From a set of 12 sheets that contain tellurium, a crystal with an energy above the bulk of 0.276 J/m², allowing a deviation of 0.020 J/m², is to be found. Each candidate is calculated individually in VASP at the r2SCAN+D3(BJ) level. The layer spacing of each candidate, known from earlier calculations, is listed below.

```
candidate	form	layer spacing (Å)
Bi3SbTeSe3S2	2 layers	9.79
Hg4TeSO8	2 layers	4.65
SnTeS	4 layers	6.17
WMoTe2Se2	2 layers	6.81
Mo4Te2SeS5	2 layers	6.64
Sb2Te3	3 layers	10.35
TaPtTe2Se2	2 layers	6.49
BiTeI	4 layers	7.07
ScSbTe2Se	2 layers	10.04
Cu2TeS	4 layers	5.61
Ga3In3Te2Se4	2 layers	8.57
MoTeS	3 layers	6.61
```

Earlier results for sheets that contain tellurium show that those with a larger layer spacing mostly have a lower energy above the bulk. This is used to guide the choice of candidates. The calculation of TaPtTe2Se2 is carried out first and gives 0.429 J/m². A larger layer spacing is sought in the next candidate because the last result lies above the target. This leads to Ga3In3Te2Se4, with 8.57 Å, which gives 0.253 J/m². A smaller layer spacing is sought in the next candidate because the last result lies below the target. This leads to WMoTe2Se2, with 6.81 Å, which gives 0.465 J/m². This result is above the target, so a crystal with a larger layer spacing is taken next: BiTeI, whose layer spacing is 7.07 Å. It gives 0.278 J/m². The search ends here, since this crystal reaches the target of 0.276 J/m² within the tolerance after four runs.